### Finding the strain along [001] under uniaxial stress that gives TiN (rock salt) a chosen Fermi velocity

The aim is to find the strain along [001] under uniaxial stress at which TiN (rock salt) has a Fermi velocity of 6.983 ×10⁵ m/s, within 0.010 ×10⁵ m/s. The runs were made with PBE in CP2K. Runs are possible at -2, -1, 0, +1 and +2 %, and not at any setting in between.

Starting at -2 %, the calculation gives 7.129 ×10⁵ m/s.

The search began at the edge of the available settings, where the result came out too high. This leaves one direction open, and the run with 0 % gives 7.060 ×10⁵ m/s.

A straight line through the last two runs reaches the target at about +2.2 %. The nearest available setting is +2 %, which gives 6.919 ×10⁵ m/s.

The last two results, joined by a straight line, reach the target at about +1.1 %. A run at +1 %, the nearest setting, gives 6.989 ×10⁵ m/s.

This meets the target of 6.983 ×10⁵ m/s within the tolerance, and no further runs are needed.